Find one of 10 crystals that contain zinc whose Debye temperature is 261 K, within 20 K. You compute the candidates one after another using MACE-MPA-0 in MACE. We start from known values. The next table gives the mean nearest-neighbour distance of each candidate from earlier work.

| candidate | mean nearest-neighbour distance (Å) |
|---|---|
| Zn6CdO7 (Imm2) | 2.0191 |
| ZnAlPSe (R3m) | 2.3895 |
| ZnFe2B2 (Cmmm) | 2.0069 |
| Hf2ZnPt (P4mm) | 2.7979 |
| LaZn (CsCl type) | 3.2592 |
| V4ZnC3 (P6_3/mmc) | 2.1222 |
| ZnTe (rock salt) | 2.8803 |
| Zn4Cd2Se3S3 (Cm) | 2.4366 |
| ZnCdGePbO6 (R3) | 2.0111 |
| Sc4ZnCdO8 (F-43m) | 2.0971 |

Earlier results for crystals that contain zinc show that a larger mean nearest-neighbour distance mostly goes with a lower Debye temperature. We use this to choose the next candidate.

1. You start with ZnAlPSe, which gives 347 K.
2. To bring the value down, you take Zn4Cd2Se3S3, with a larger mean nearest-neighbour distance (2.4366 Å), and obtain 250 K.

The value is close enough to 261 K, so this crystal is the answer.